Exercise: at which biaxial strain in the (10-10) plane does the isotopically pure lattice thermal conductivity at 300 K of BN (wurtzite) reach 1047.8 W/(m K), within 20.0 W/(m K)? We answer this with calculations using PET-OMat-S in UPET. Calculations are available only at -2, -1, 0, +1 and +2 %.

At 0 %, the first calculation gives 1170.0 W/(m K). The value is above the target. We do not yet know the direction. A second run at -1 % gives 1283.2 W/(m K). Fit a straight line to the last two points. The target falls at about +1.1 %. So the next run is at +1 %. It gives 1045.3 W/(m K). This is within the tolerance, so the search ends.

We now collect the runs in one table. They appear in the order in which they were made.

| strain (%) | lattice thermal conductivity at 300 K, single isotopes (W/(m K)) |
|---|---|
| 0 | 1170.0 |
| -1 | 1283.2 |
| 1 | 1045.3 |